**The density of states near the Fermi level of films that contain iron and the choice of a crystal**

Among 10 films that contain iron, one with a density of states near the Fermi level of 0.698 states/eV per atom, within 0.020 states/eV per atom, is sought. Candidates are calculated one at a time with PBEsol in the unnamed plane-wave code. Earlier calculations give the mean nearest-neighbour distance of each candidate, as listed in the table below.

| candidate | crystal structure | film | mean nearest-neighbour distance (Å) |
|---|---|---|---|
| FeMoSi2(001) | P2_1 | 14.0 Å | 2.3429 |
| Fe3NiRu(100) | – | 12 Å, Ru at the surface | 2.4039 |
| V2MnFe(110) | P4/mmm | 6.0 Å | 2.3949 |
| MnFe5(100) | C2/m | 13.6 Å | 2.3647 |
| V2AlFe3(110) | P4/mmm | 8.0 Å | 2.3473 |
| Fe2Co4Ni(100) | C2/m | 14.9 Å | 2.4212 |
| FeP(100) | Pnma | 5.1 Å | 2.2157 |
| MnFe2Ni9(0001) | P-3m1 | 12.1 Å | 2.4418 |
| Fe3Pt(111) | – | 8 Å, Pt at the surface | 2.5676 |
| Fe2MoB4(001) | – | 12 Å, Fe at the surface | 1.9334 |

Among films that contain iron, a larger mean nearest-neighbour distance has mostly come with a higher density of states near the Fermi level in earlier results, which guides the selection.

The calculation for Fe3Pt(111), taken first, yields 1.216 states/eV per atom. Since the result is too high, FeP(100) is taken next, with its smaller mean nearest-neighbour distance of 2.2157 Å. It gives 0.703 states/eV per atom. This crystal is therefore the one sought, found after two runs.